## Selection from crystals of space group P4mm on the basis of Fermi velocity

The aim was to find which of 10 crystals of space group P4mm has a Fermi velocity of 2.028 ×10⁵ m/s to within 0.080 ×10⁵ m/s. Candidates were calculated one after another with GPAW at the PBE level.

Below, the volume per atom known from earlier calculations is tabulated for each of the candidates.

| candidate | volume per atom (Å³) |
|---|---|
| FeCoSiGe | 11.613 |
| TiCoNiCu | 12.261 |
| MnFe2Co | 11.448 |
| TiFeCoPt | 13.672 |
| FeNiPtW | 13.688 |
| MnCdNiAg | 15.920 |
| FeNi2Pt | 12.515 |
| MnFeNi2 | 11.034 |
| AlCuO2 | 10.988 |
| TiWGe2 | 15.799 |

Earlier results for crystals of space group P4mm show that those with a larger volume per atom mostly have a higher Fermi velocity. This trend was used to guide the choice of candidates. The first candidate was TiCoNiCu, for which a Fermi velocity of 2.547 ×10⁵ m/s was obtained. The result lay above the target. Accordingly, a candidate with a smaller volume per atom was selected, namely MnFe2Co (11.448 Å³), which gave 2.263 ×10⁵ m/s. Since the value exceeded the target, AlCuO2, with a smaller volume per atom of 10.988 Å³, was calculated next, yielding 1.684 ×10⁵ m/s. Fitting a straight line to the last two results pointed to a volume per atom of about 11.261 Å³. Next was MnFeNi2, with 11.034 Å³, the nearest available. Result: 2.067 ×10⁵ m/s. This crystal matches the target of 2.028 ×10⁵ m/s within the tolerance and was accordingly taken as the result of the search.